Which of 12 films that contain lithium has an electron affinity of 0.33 eV, within 0.07 eV? The electron affinity is calculated one candidate at a time with PBE0@PBE in GPAW 26.7.0. The geometries used here come from a prior PBEsol relaxation.

Earlier calculations provide the band gap for all candidates. They are listed here.

```
candidate,crystal structure,film,band gap (eV)
Li2CO3(001),C2/c,11.2 Å,7.6
Li2Ga2SeS3(11-20),–,"8 Å, Se at the surface",3.8
KLiZnS2(100),I-4m2,7.8 Å,4.5
LiNbO3(11-20),R3c,5.1 Å,6.2
LiBiO3(11-20),R-3c,10.8 Å,1.9
Li2TaNbO6(11-20),R-3,7.7 Å,5.4
Li3Al2GaO6(100),C2/m,4.3 Å,4.7
LiTaO3(11-20),R3c,7.7 Å,5.7
LiInO2(11-20),R-3m,6.4 Å,3.8
SrLi4P2(10-10),R-3m,6.1 Å,1.3
LiAgCl2(001),–,"11 Å, Li at the surface",4.3
LiSbBr2F2(100),Pmn2_1,3.9 Å,4.8
```

Earlier data on films that contain lithium show a trend. A larger band gap mostly comes with a smaller electron affinity. The search begins with KLiZnS2(100). The calculated electron affinity is 2.10 eV. The value is above the target, so we pick a larger band gap. LiNbO3(11-20) has 6.2 eV and gives 1.68 eV. To bring the value down, a crystal with a larger band gap is chosen. This is Li2CO3(001) (7.6 eV), which gives 0.35 eV. This is the crystal sought. The search ends after three runs.